For KNa2Cl3 (Immm), the strain along [100] under uniaxial stress is varied until the mean nearest-neighbour distance reaches 2.8315 Å within 0.0010 Å. Each run is a PET-OMAD-S calculation in UPET 0.3.1. Results are available for 0, +1, +2 and +3 %, and nowhere in between.

The search opens with a run at +2 %, which gives 2.8390 Å. It is known that stretching a crystal usually moves its atoms apart. With the current value too high, the next setting is +1 %, and it gives 2.8317 Å. With the target of 2.8315 Å met within the tolerance, the search ends.